Finding the pressure that gives AlB5N6 (P-6m2) a target density

For AlB5N6 (P-6m2), I want the pressure that puts the density at 2.521 g/cm³, within 0.010 g/cm³. The runs use CHGNet 0.3.0+D3(BJ) in the chgnet package. Only the settings 0, 0.5, 1 and 2 GPa can be calculated here.

My first run is at 0 GPa and yields 2.312 g/cm³.

The last result was too low. Since pressure raises the density, the target lies toward 1 GPa, and that run gave 2.434 g/cm³.

A straight line through the last two runs reaches the target at about 1.71 GPa. The nearest available setting is 2 GPa, which gives 2.524 g/cm³.

This falls within the tolerance, so I ended the search.

I collect the runs from this section in the following table, in chronological order.

| pressure (GPa) | density (g/cm³) |
|---|---|
| 0 | 2.312 |
| 1 | 2.434 |
| 2 | 2.524 |